This section searches 9 ruthenium-doped crystals for a change in volume per atom of -0.53 % within 0.07 %. Each candidate is calculated in turn with PBEsol in GPAW. The following table shows the distance to the site's neighbours of each candidate, taken from earlier calculations.

```
candidate  crystal structure                      defect  mean distance to neighbours (Å)
Co4Si3Ge                  R3  Ru-doped, cell of 32 atoms                           2.5943
Al4CuIr                 I422  Ru-doped, cell of 24 atoms                           2.5489
Cu                       fcc  Ru-doped, cell of 27 atoms                           2.5507
ZrCo2Si2              I4/mmm  Ru-doped, cell of 25 atoms                           2.2952
AlNi               CsCl type  Ru-doped, cell of 32 atoms                           2.5237
FeW3                   Fm-3m  Ru-doped, cell of 32 atoms                           2.6668
LiGa2Ni              Heusler  Ru-doped, cell of 32 atoms                           2.5768
CoSi2               fluorite  Ru-doped, cell of 24 atoms                           2.4108
FeNiAs4                 R-3m  Ru-doped, cell of 24 atoms                           2.5368
```

For ruthenium-doped crystals, earlier results link a larger distance to the site's neighbours to a mostly smaller change in volume per atom, and the search relies on this link.

We calculate Ru-doped CoSi2 first and obtain 2.25 %.

The value exceeds the target, so we move to Ru-doped FeW3, whose distance to the site's neighbours of 2.6668 Å is larger. It gives -0.50 %.

With this value within the tolerance, the search has found its crystal after two runs.